Determination of the share of Pb replaced by Cd at which CsPbBr3 (cubic perovskite) attains a prescribed density

Calculations with r2SCAN, performed with VASP, are used to establish at which share of Pb replaced by Cd the density of CsPbBr3 (cubic perovskite) comes to 4.63 g/cm³ within 0.01 g/cm³. The settings open to calculation are restricted to 0, 25, 50, 75 and 100 %.

A first calculation is made at 100 %, giving 4.72 g/cm³. The first run was made at the outermost setting available, and the value it gave lies above the target. Only settings on one side therefore remain, and the next run is made at 50 %, which gives 4.67 g/cm³. A straight line drawn through the last two points meets the target at about 10 %. The next run is carried out at the nearest available setting, 0 %, with the result 4.60 g/cm³. A straight line through the last two runs reaches the target at about 21 %. The nearest available setting is 25 %, which gives 4.64 g/cm³. This is within the tolerance, and the search ends.